## A screen of crystals of space group I-42m for a chosen band gap

Among 10 crystals of space group I-42m, we looked for one with a band gap of 0.669 eV, within 0.100 eV. The band gap was calculated with r2SCAN in the unnamed code, candidate by candidate. Earlier calculations gave the volume per atom of each candidate. The table lists them.

| candidate | volume per atom (Å³) |
|---|---|
| YAl2BiO6 | 10.4 |
| Ca2GaAgTe4 | 37.3 |
| NaGa2CuTe4 | 30.5 |
| AlCd2AuSe4 | 26.5 |
| MgAg2SiSe4 | 25.2 |
| KZr2BiO6 | 13.7 |
| Cu2HgSiS4 | 19.2 |
| GaCd2CuS4 | 21.8 |
| CaLi2SiO4 | 10.2 |
| Cu2HgGeTe4 | 28.7 |

Earlier results for crystals of space group I-42m showed a pattern. Those with a larger volume per atom mostly had a smaller band gap. This guided the choice. We started with YAl2BiO6. It gave 3.227 eV. Too high. The next candidate needed a larger volume per atom. GaCd2CuS4 had 21.8 Å³ and gave 0.984 eV. A straight line through the last two results put the target at a volume per atom of about 23.4 Å³. Of the crystals left, MgAg2SiSe4 came nearest, with 25.2 Å³. It gave 1.242 eV. The result for MgAg2SiSe4 moved away from the target. This went against the rule of thumb. So volume per atom was not all that counted. The search went on. With the result too high, the search turns to a larger volume per atom. Cu2HgGeTe4, with 28.7 Å³, gives 0.000 eV. The linear estimate gave a volume per atom of about 26.8 Å³. AlCd2AuSe4, at 26.5 Å³, was the nearest candidate left. Its result was 0.683 eV. This crystal met the target of 0.669 eV. The search ended.